At what pressure does the lattice parameter c of ZnIn2SnO6 (P-6m2) reach 11.327 Å, to within 0.020 Å? We answer this with calculations using LDA in CP2K 2026.2. The runs are restricted to 0, 5, 10 and 15 GPa, and no other settings can be used.

We start at 10 GPa, which gives 11.457 Å. The value so far is too high. Since pressure usually shortens the lattice parameters, the next setting should be 15 GPa, which gives 11.326 Å. As this falls within the tolerance, we stop the search, having made two runs in total.